# SiO2 (Pna2_1): reaching a set volume per atom by adjusting strain along [001] under uniaxial stress

My target is a volume per atom of 15.89 Å³ for SiO2 (Pna2_1), with a tolerance of 0.04 Å³. I vary the strain along [001] under uniaxial stress and calculate each setting with PBE in VASP 6.6.1. I can only run calculations at the following settings: -3, -1.5, 0, +1.5 and +3 %.

I started at −3 %, which gives 15.14 Å³.

The value so far was too low. Since stretching a crystal usually gives it more volume, I moved to −1.5 %, on the side this points to, and obtained 15.35 Å³.

From a straight line through the two most recent points, the target should be near +2.4 %. Running at +3 %, the closest available setting, gives 15.97 Å³.

Between −1.5 % and +3 % the value must pass the target, so I calculated at +1.5 % next and got 15.77 Å³.

Neither +1.5 % nor +3 % gives a result within the tolerance, although they are neighbouring settings and the target of 15.89 Å³ lies between their results. The nearest I can get is +3 %, with 15.97 Å³. By a straight line between the two results, the target would be reached at about +2.4 %.